**Finding the pressure that gives AlNiCu (Imma) the change in volume per atom we want**

Suppose we want the change in volume per atom of AlNiCu (Imma) to be −1.0 %, give or take 0.1 %. What pressure is needed? Calculations with HSE06, using the unnamed code, will tell us. Only the following settings are available for the runs: 1.5, 3, 4.5 and 6 GPa.

Starting at 4.5 GPa, we obtain −2.8 %. That is too low, and a single run cannot tell us which way to go, so we make a second run at 3 GPa. It gives −1.9 %. Using a linear estimate based on the last two runs, the target should lie at about 1.5 GPa. We try 1.5 GPa, the nearest available setting, which gives −1.0 %. This is near enough to −1.0 %, so we stop after three runs.